Which of 11 films with (10-11) faces has a surface energy of 1.7 J/m², within 0.1 J/m²? We answer this by calculating one candidate at a time with PBE in the unnamed code.

The table below lists the mean nearest-neighbour distance of each candidate, known from earlier calculations.

```
candidate,crystal structure,film,mean nearest-neighbour distance (Å)
NbFe6Ge6(10-11),P6/mmm,7.7 Å,2.4720
Sn4As3(10-11),R-3m,3.6 Å,2.6968
Ni4Pd(10-11),R-3m,4.5 Å,2.3956
Ga3Ge2(10-11),R-3m,5.3 Å,2.6787
Al2O3(10-11),R-3c,7.9 Å,1.7821
CuAu4(10-11),R-3m,7.6 Å,2.7210
Pt3Te4(10-11),R-3m,3.5 Å,2.5912
Os(10-11),hcp,12.5 Å,2.6371
CaZn2Sb2(10-11),P-3m1,3.5 Å,2.7853
GeSb2Se4(10-11),R-3m,10.6 Å,2.6643
ZrCo6Ge6(10-11),P6/mmm,11.5 Å,2.4226
```

Among films with (10-11) faces, a larger mean nearest-neighbour distance mostly goes with a lower surface energy, as earlier results show. We use this to choose which candidate to calculate.

Run 1: GeSb2Se4(10-11), which gives 0.0 J/m². We are below the target and go to a smaller mean nearest-neighbour distance: the calculation for Ni4Pd(10-11), with a mean nearest-neighbour distance of 2.3956 Å, yields 2.0 J/m². A straight line through the last two results puts the target at a mean nearest-neighbour distance of about 2.4359 Å. Of the remaining candidates, ZrCo6Ge6(10-11) (2.4226 Å) comes nearest. It gives 1.5 J/m². The search ends here without a match. The results so far and the rule that guided the search indicate that the wanted crystal should have a mean nearest-neighbour distance between 2.3956 Å and 2.4226 Å, but none of the untried candidates falls in that range. The closest result came from ZrCo6Ge6(10-11), with 1.5 J/m². In all, three runs were made.